## The maximum zone-centre phonon frequency without LO shift of crystals that contain tin and a search for a target value

Using the unnamed code with r2SCAN, the maximum zone-centre phonon frequency without LO shift is calculated for one candidate at a time, to find which of 11 crystals that contain tin has a value of 764.27 cm⁻¹, within 20.00 cm⁻¹. Each candidate's mean atomic mass is known in advance and appears in the table below.

| candidate | mean atomic mass (u) |
|---|---|
| Fe2RuSn (F-43m) | 83 |
| SnPbO3 (R3m) | 75 |
| AgAu2Sn (P-6m2) | 155 |
| CdAu2SnTe4 (I-42m) | 142 |
| MgZnSn2O6 (R3) | 42 |
| Cs2Sn2O3 (R-3m) | 79 |
| SnS2 (Pbcn) | 61 |
| Ge3Sn (P2/m) | 84 |
| Mg2SiSnN4 (I-4) | 31 |
| Cu2SnTe3 (Imm2) | 105 |
| SnB3 (R-3m) | 38 |

Among crystals that contain tin, the maximum zone-centre phonon frequency without LO shift has mostly been found to decrease as the mean atomic mass becomes higher in earlier results, so this helped decide which candidate to try next.

1. The search starts with SnS2, which gives 348.35 cm⁻¹.
2. This is too low, so the next candidate has a lower mean atomic mass: Mg2SiSnN4, with 31 u. It gives 786.74 cm⁻¹.
3. A straight line through the two latest results points to a mean atomic mass near 33 u. The remaining candidate closest to this is SnB3 (38 u). The calculation yields 759.65 cm⁻¹.

The result is within the tolerance, which means this crystal is the answer, found after three runs.